At which strain along [100] under uniaxial stress does the density of BaSrZr2O6 (P4/mmm) reach 5.827 g/cm³, within 0.006 g/cm³? Calculations with PBEsol in Quantum ESPRESSO 7.5 answer this. The choice is limited to -0.8, 0, +0.8 and +1.6 %, since runs are possible only there.

The first result, at 0 %, is 5.817 g/cm³.

−0.8 % comes next and gives 5.845 g/cm³. It was chosen because the value so far is too low and stretching a crystal usually lowers its density. No setting meets the target of 5.827 g/cm³. It lies between the results for −0.8 % and 0 %, and the closer of these is 0 % with 5.817 g/cm³. Linear interpolation places the target near −0.29 %.